At which biaxial strain in the (001) plane does Al2NiRu (P4/mmm) reach a density of 6.93 g/cm³, to within 0.01 g/cm³? This is settled by LAK calculations run in VASP. Of all possible settings, only -1.6, -0.8, 0, +0.8 and +1.6 % can be used in a run.

First run at 0 %: 6.85 g/cm³. Result too low at this point. It is known that stretching a crystal usually lowers its density. Following that, −0.8 % was tried and gave 6.93 g/cm³. This meets the tolerance. Search finished.